The volume per atom of Al8Sb4AsP3 (R3m) is to be brought to 24.125 Å³, within 0.100 Å³, by adjusting the pressure. Each run is a PBEsol calculation in VASP 6.6.1. The settings open to calculation are restricted to 0, 1.5, 3 and 4.5 GPa.

Starting at 0 GPa, one obtains 24.971 Å³.

It is known that pressure lowers the volume per atom. With the current value too high, the appropriate next setting is therefore 1.5 GPa, giving 24.422 Å³.

Linear estimation from the last two runs suggests 2.3 GPa. Taking the nearest available setting, 3 GPa, one obtains 23.930 Å³.

The target of 24.125 Å³ lies between the results for 1.5 GPa and 3 GPa, which are neighbouring settings, but neither falls within the tolerance. The closer of the two is 3 GPa, at 23.930 Å³. A linear interpolation between them reaches the target at about 2.4 GPa.